**A target electron affinity among films with (11-20) faces that contain sulfur**

Which of 12 films with (11-20) faces that contain sulfur has an electron affinity of 3.85 eV, within 0.07 eV? To answer this, candidates are calculated one after another with HSE06@PBE in GPAW. The calculations used crystal structures that had been relaxed beforehand with r2SCAN.

Values of band gap from earlier calculations are collected for all candidates in the following table.

```
candidate	crystal structure	film	band gap (eV)
Zn2BeSeS2(11-20)	P3m1	3.7 Å	4.300
MgBeHgS3(11-20)	P3m1	3.9 Å	3.492
RbYS2(11-20)	R-3m	4.1 Å	4.021
MgCdS2(11-20)	P3m1	8.1 Å	3.458
Zn3SeS2(11-20)	P3m1	3.9 Å	3.826
ZnHgSeS(11-20)	P3m1	6.1 Å	2.550
Cd2SeS(11-20)	P3m1	8.4 Å	2.521
CdHgS2(11-20)	R3m	4.1 Å	2.478
Ca3SeS2(11-20)	P-6m2	6.0 Å	2.699
MgZnSeS(11-20)	P3m1	6.0 Å	3.680
CdS(11-20)	wurtzite	6.2 Å	2.914
ZnS(11-20)	wurtzite	7.7 Å	3.869
```

The next candidate was chosen using a trend from earlier results for films with (11-20) faces that contain sulfur: a larger band gap mostly goes with a smaller electron affinity.

We start with MgZnSeS(11-20), which gives an electron affinity of 3.07 eV.

The value lies below the target. The next candidate, CdS(11-20), has a smaller band gap of 2.914 eV and gives 3.83 eV.

This is within the tolerance, and the search ended after two runs with this crystal.